**Si3N4 (P6_3/m): setting the maximum zone-centre phonon frequency without LO shift by means of the strain along [1-100] under uniaxial stress**

The question is at which strain along [1-100] under uniaxial stress the maximum zone-centre phonon frequency without LO shift of Si3N4 (P6_3/m) reaches 1074 cm⁻¹, within 1 cm⁻¹. Calculations with r2SCAN in the unnamed plane-wave code provide the answer. Calculations are available only at -3, -2, -1 and 0 %, so the search is confined to these settings.

Starting at 0 %, the calculation gives 1069 cm⁻¹. With the first run placed at one end of the range of settings and its result too low, the remaining candidates all lay on one side, and the following run, at −1 %, gave 1074 cm⁻¹. This is close enough to the target of 1074 cm⁻¹, and the search ended after two runs.